Setting the volume per atom of SrS (rock salt) by varying the strain along [001] under uniaxial stress

The aim is a volume per atom of 28.22 Å³ for SrS (rock salt), within 0.03 Å³. The strain along [001] under uniaxial stress required is searched for with LAK in VASP 6.6.1. Calculations are available for 0, +1, +2 and +3 % only.

At 0 %, the first run yields 28.04 Å³.
So far the value is too low. +2 % is tried next, since stretching a crystal usually gives it more volume. It gives 28.45 Å³.
A straight line through the last two runs reaches the target at about +0.9 %. The nearest available setting, +1 %, gives 28.24 Å³.
This is within the tolerance, and the search is ended.